The strain along [11-20] under uniaxial stress is sought at which the minimum direct gap of Mg2GeSnO6 (R3) reaches 3.19 eV, within 0.01 eV. This is answered by calculations with PBE in GPAW. Available settings: -1, 0, +1 and +2 %. No other settings can be run.

At +2 %, a first value of 3.04 eV is obtained. Too low a value was returned by the first run. That run had been made at an extreme setting. For this reason the remaining candidates all lie on one side, and 0 % is taken next. The result is 3.16 eV. The target is approached but not reached. A run further on, at -1 %, gives 3.19 eV. The target of 3.19 eV is therefore reached within the tolerance. The search stops here.